## Target minimum optical phonon frequency of NaN3 (R-3m) reached through the pressure

For NaN3 (R-3m), the pressure giving a minimum optical phonon frequency of 137.10 cm⁻¹ (within 1.00 cm⁻¹) is determined by a series of PBEsol runs in VASP. Calculations are available for 0, 3, 6 and 9 GPa only.

Starting at 6 GPa, a value of 147.58 cm⁻¹ is obtained. Too high a value is obtained, so a second run is made at 9 GPa to establish the direction. The result is 153.10 cm⁻¹. The target is estimated at about 0.3 GPa by a straight line through the last two points. A run at 0 GPa, the nearest available setting, gives 126.76 cm⁻¹. A straight line through the last two runs reaches the target at about 3.5 GPa. The nearest available setting, 3 GPa, gives 137.74 cm⁻¹. The target of 137.10 cm⁻¹ is met within the tolerance, and the search is stopped.